**Searching crystals of space group R-3m for a target Fermi velocity**

Aim of this experiment: find, among 10 crystals of space group R-3m, one with a Fermi velocity of 3.639 ×10⁵ m/s (tolerance 0.200 ×10⁵ m/s). Method: PBEsol in GPAW, one candidate after the other. We begin from values obtained in earlier calculations. The mean nearest-neighbour distance of each candidate is shown below.

| candidate | mean nearest-neighbour distance (Å) |
|---|---|
| NiSnTe2 | 2.75 |
| CaCd | 3.25 |
| YHfC2 | 2.36 |
| V2SiC | 2.16 |
| VPbO2 | 2.14 |
| BaGaAg2 | 2.85 |
| TaMoSi2 | 2.50 |
| MgPt | 2.72 |
| Zn2TeSe | 2.69 |
| AlRu | 2.57 |

Earlier results for crystals of space group R-3m show that those with a larger mean nearest-neighbour distance mostly have a higher Fermi velocity. This guides the choice of the next candidate.

For VPbO2, the first candidate, the Fermi velocity is 2.068 ×10⁵ m/s.

Since we are below the target, we move to a larger mean nearest-neighbour distance. TaMoSi2, at 2.50 Å, gives 3.697 ×10⁵ m/s.

This crystal is therefore the one we were looking for, and the search ends after two runs.